The aim is to find, among 11 crystals that contain tellurium, one with a minimum optical phonon frequency of 123 cm⁻¹, within 2 cm⁻¹. Candidates are calculated one by one with PBEsol in the unnamed code.

Each candidate's mean atomic mass, known beforehand, is given below.

```json
[
  {"candidate": "MgCd3Te2Se2", "structure": "P3m1", "mean atomic mass (u)": 96.8},
  {"candidate": "Mg4Te3Se", "structure": "Pm", "mean atomic mass (u)": 69.9},
  {"candidate": "Al3Te4", "structure": "Fd-3m", "mean atomic mass (u)": 84.5},
  {"candidate": "SrPtTeO6", "structure": "P312", "mean atomic mass (u)": 56.3},
  {"candidate": "Zn2Cd2Te3Se", "structure": "P3m1", "mean atomic mass (u)": 102.2},
  {"candidate": "Zn2CdHg2Te5", "structure": "Imm2", "mean atomic mass (u)": 128.2},
  {"candidate": "YCuTe2", "structure": "I-42d", "mean atomic mass (u)": 101.9},
  {"candidate": "TaNbTe8", "structure": "P422", "mean atomic mass (u)": 129.5},
  {"candidate": "HgCdTe2", "structure": "Pmc2_1", "mean atomic mass (u)": 142.1},
  {"candidate": "Ge3TeSeS", "structure": "Cm", "mean atomic mass (u)": 76.1},
  {"candidate": "MgCd2Te3", "structure": "Cmc2_1", "mean atomic mass (u)": 105.3}
]
```

Earlier results for crystals that contain tellurium suggest that a higher mean atomic mass usually comes with a lower minimum optical phonon frequency. The search uses this. First: HgCdTe2. Result: 19 cm⁻¹. That is too low, so the next candidate has a lower mean atomic mass: SrPtTeO6, at 56.3 u. It gives 124 cm⁻¹. That matches 123 cm⁻¹ within the tolerance. The search stops after two runs.